The task was to find the strain along [001] under uniaxial stress that brought the Fermi velocity of GaCuS2 (P4/mmm) to 6.940 ×10⁵ m/s, within 0.010 ×10⁵ m/s. Each run was a PBEsol calculation done in GPAW. We could only run calculations at 0, +1, +2 and +3 %, so we limited the search to these settings.

At +3 %, the first calculation gave 6.835 ×10⁵ m/s. We had started at one end of the range, and the result there was already too low. Because no setting lay further out on that side, the search could only continue in the other direction. The next run used +1 % and returned 7.035 ×10⁵ m/s.

A linear estimate from the last two runs put the target near +1.9 %. We used +2 %, the closest setting we could take, and obtained 6.935 ×10⁵ m/s. That result fell within the tolerance of the target, and we ended the search after three runs.